Here we search for the biaxial strain in the (001) plane that gives BaTiO3 (cubic perovskite) a volume per atom of 12.89 Å³, with a tolerance of 0.02 Å³, by running rigid-ion Morse calculations in LAMMPS. Runs are available at 0, +1, +2 and +3 % and at no other settings.

To begin, we try +2 %. The result is 13.06 Å³. Our current value is too high. Because stretching a crystal usually gives it more volume, the next run uses +1 %, and the result is 12.94 Å³.

Since the last step helped but fell short, the next run is at 0 %, further along. It gives 12.82 Å³. None of the available settings gives a result within the tolerance. The target of 12.89 Å³ falls between the results for 0 % and +1 %, which are neighbours. The closest is +1 %, with 12.94 Å³. Linear interpolation between the two results suggests the target would be met at about +0.6 %.

To close this part, the following table gathers all the runs in the order they were carried out.

```
strain (%)  volume per atom (Å³)
2                          13.06
1                          12.94
0                          12.82
```